Calculations with PET-MAD-S 1.6 in UPET are used to identify, among 12 crystals that contain tantalum, a crystal with a maximum zone-centre phonon frequency without LO shift of 706.2 cm⁻¹, within 20.0 cm⁻¹. Candidates are taken one at a time. For each candidate, the mean nearest-neighbour distance has been determined in earlier calculations:

| candidate | structure | mean nearest-neighbour distance (Å) |
|---|---|---|
| Ta2SiC | Pmm2 | 2.353 |
| Ta2NbV2C5 | Cm | 2.131 |
| TaPdGe | P4/nmm | 2.594 |
| TaMo | Cmmm | 2.775 |
| ScTaP2 | P-3m1 | 2.559 |
| TiTaSi3Ge | C2 | 2.555 |
| TiTaCu2 | Heusler | 2.664 |
| Ta4MoC5 | R-3m | 2.214 |
| Ta4AlTe4Se4 | F-43m | 2.550 |
| TaVW2 | Pmmm | 2.737 |
| TaNb5N6 | C2/m | 2.169 |
| ZrTaAl2 | P3m1 | 2.853 |

For crystals that contain tantalum, a larger mean nearest-neighbour distance has in earlier results usually been accompanied by a lower maximum zone-centre phonon frequency without LO shift. The next candidate was selected accordingly.

The first calculation, for Ta4AlTe4Se4, yields a maximum zone-centre phonon frequency without LO shift of 323.5 cm⁻¹. Since the result is too low, Ta2NbV2C5 is chosen next for its smaller mean nearest-neighbour distance of 2.131 Å. Its calculated value is 708.9 cm⁻¹. As the result lies within the tolerance, the search ended with this crystal.